Finding the pressure that gives Ti3NbSi2Ge2 (Pmmm) a chosen mean nearest-neighbour distance

The aim here is a mean nearest-neighbour distance of 2.5965 Å for Ti3NbSi2Ge2 (Pmmm), to within 0.0020 Å, by adjusting the pressure. Each trial is a calculation with MACE-MPA-0 in MACE. It helps to keep in mind that the calculations cover just 0, 4, 8 and 16 GPa, and nothing beyond these settings.

At 0 GPa, the starting point, the result is 2.6106 Å.

With the current result too high, physics offers a clear hint: pressure usually brings the atoms closer together. Following that hint, the search moves to 4 GPa, which gives 2.5960 Å. This is close enough to the target of 2.5965 Å, so the search stops after two runs.